Out of 12 crystals that contain silicon, we want the one with a density of 9.66 g/cm³ within 0.20 g/cm³. The density comes from r2SCAN calculations in the unnamed code, done candidate by candidate. We have the mean atomic mass for all candidates in hand. Here it is.

\begin{tabular}{lr}
\hline
candidate & mean atomic mass (u) \\
\hline
Mg4Si3SnN8 (R3m) & 25.8 \\
ZrNbMo2Si8 (Amm2) & 50.1 \\
TiWSi4 (F222) & 57.3 \\
Si3C (R3m) & 24.1 \\
TaSiAs (P4/nmm) & 94.7 \\
VSi (rock salt) & 39.5 \\
HfTi3Si3Ge (Pm) & 59.9 \\
TiSi2 (Cmcm) & 34.7 \\
Sr3SiSe (P3m1) & 74.0 \\
ZrSiGe2O8 (Cmmm) & 32.7 \\
Ni5Pd3Si2Ge6 (Pm) & 69.0 \\
CaSi (Cmcm) & 34.1 \\
\hline
\end{tabular}

To pick candidates we lean on earlier results for crystals that contain silicon: those with a higher mean atomic mass mostly have a higher density.

We start with TiSi2, which gives 4.07 g/cm³. To bring the value up we choose a higher mean atomic mass: TaSiAs has 94.7 u and gives 9.77 g/cm³. This is close enough to the target of 9.66 g/cm³, and the search ends with this crystal after two runs.